## Data on ZnCdP2S6 (single layer): biaxial strain in its plane and the resulting electron affinity

This section records a search for the biaxial strain in its plane that brings the electron affinity of ZnCdP2S6 (single layer) to 3.95 eV, with a tolerance of 0.03 eV. All runs use PBE in VASP 6.6.1. Calculations are available only at the following settings: -2, -1, 0, +1 and +2 %.

A first calculation at 0 % gives 4.13 eV.

This is too high, and one run does not show which way to move, so a second run is made at +2 %. It gives 4.45 eV.

Drawing a straight line through the last two results gives about -1.1 % for the target. The run is made at -1 %, the nearest available setting, and yields 3.96 eV.

This is within the tolerance, and the search ends after three runs.